We search for the strain along [100] under uniaxial stress that brings the volume per atom of ZnHg2Te3 (Imm2) to 33.90 Å³. The tolerance is 0.02 Å³. All runs use PBE in VASP 6.6.1. Calculations can be done for -2.25, -1.5, -0.75 and 0 % and for no other setting.

At 0 %, the first run yields 34.22 Å³.

So far the result is too high. Since stretching a crystal usually gives it more volume, the next run uses -1.5 %. The result is 34.01 Å³.

Drawing a straight line through the last two results gives about -2.29 %. The nearest setting we can use is -2.25 %. There the value is 33.91 Å³.

This result meets the target. The search stops after three runs.